Which of 10 crystals that contain iron has a net spin moment per atom of 0.68 μB, within 0.06 μB? The net spin moment per atom is calculated with LDA in VASP, one candidate at a time. From earlier calculations, the density of states near the Fermi level is known for each candidate. The values are:

```
candidate          DOS within 0.2 eV of the Fermi level (states/eV per atom)
Mn2FePd3 (Cmmm)                                                          1.1
MnFeCo3Pd3 (Pmmm)                                                        1.3
FeNi3 (Pmmm)                                                             1.1
TiFeNi4Pt2 (Pmmm)                                                        0.7
FeSi (rock salt)                                                         0.8
Fe3Pd (R-3m)                                                             1.0
MnFe2CoB2 (Fmm2)                                                         1.0
FeHS2 (Pnnm)                                                             0.6
Sr2HfFeO6 (Fm-3m)                                                        0.3
Mn3Fe3Si2 (P-6m2)                                                        1.5
```

The search is guided by earlier results for crystals that contain iron, in which a higher density of states near the Fermi level mostly came with a larger net spin moment per atom.

Run 1: FeNi3, with a net spin moment per atom of 1.05 μB.

Since the value is above the target, the search moves to a lower density of states near the Fermi level. MnFe2CoB2, at 1.0 states/eV per atom, yields 0.65 μB.

The target is met by MnFe2CoB2, at 0.65 μB, after two runs.